## Density of GeTe (R3m) as a function of pressure

The pressure is sought at which the density of GeTe (R3m) comes to 5.97 g/cm³, to within 0.04 g/cm³. Runs use SevenNet-l3i5 with SevenNet 0.13.0. The entries for this crystal cover 0, 1, 2 and 4 GPa and no other settings.

At 0 GPa, the starting point, the result is 5.85 g/cm³. So far the value is too low. It is known that pressure raises the density. Accordingly 2 GPa is tried next and yields 6.24 g/cm³. By linear estimate from the last two runs, the target lies near 0.6 GPa. The run at 1 GPa, the closest setting available, gives 6.06 g/cm³. Neither 0 GPa nor 1 GPa, two neighbouring settings, gives a result within the tolerance, although the target of 5.97 g/cm³ lies between them. Setting 1 GPa is closer, with 6.06 g/cm³. The target would be reached at about 0.6 GPa on a straight line between the two.